The pressure at which SrSn2PbO6 (P-6m2) has the wanted volume per atom

Which pressure puts the volume per atom of SrSn2PbO6 (P-6m2) at 14.746 Å³, within 0.050 Å³? Calculations with PBEsol in VASP settle it. Runs are only available at 0, 1.5, 3 and 6 GPa.

First run at 0 GPa, result 15.015 Å³.

The value is too high, and since pressure lowers the volume per atom, the next run uses 3 GPa. It gives 14.489 Å³.

A straight line through the last two runs reaches the target at about 1.5 GPa. The nearest available setting is 1.5 GPa, which gives 14.738 Å³.

That meets the target of 14.746 Å³ within the tolerance, so no further runs are needed.